Here I determine the pressure at which NiPtSi2 (Pmc2_1) reaches a lattice parameter a of 3.37 Å, within 0.01 Å, by calculation with r2SCAN in the unnamed code. Only the following settings can be computed: 0, 5, 10 and 15 GPa.

I start at 5 GPa, which gives 3.42 Å. 10 GPa is the next setting I try, because the value is too high and pressure usually shortens the lattice parameters. It yields 3.40 Å. A linear estimate from the last two runs puts the target at about 17.5 GPa. I use the nearest setting, 15 GPa, and obtain 3.37 Å. That is close enough to the target of 3.37 Å, and I stop.